To determine the strain along [010] under uniaxial stress at which SrCaRu2O6 (Amm2) attains a volume per atom of 11.91 Å³, within 0.01 Å³, a series of MACE-MPA-0 calculations was carried out in MACE. Only the settings -3, -2, -1 and 0 % can be examined, as the runs are restricted to these values.

A first run at 0 % produces 12.05 Å³. It is known that stretching a crystal usually gives it more volume. As the result so far was too high, the search continued with -2 %, yielding 11.95 Å³.

A linear estimate based on the two most recent runs places the target near -2.8 %, so the next calculation is made at -3 %, the closest available setting. It yields 11.89 Å³. The search thus closes without a match. The results at -3 % and -2 % lie on either side of the target of 11.91 Å³, with -3 % the nearer at 11.89 Å³, but neither is within the tolerance. Joining the two results by a straight line puts the target at approximately -2.7 %.

All runs mentioned in the preceding account are summarized below in their original order.

```
strain (%),volume per atom (Å³)
0,12.05
-2,11.95
-3,11.89
```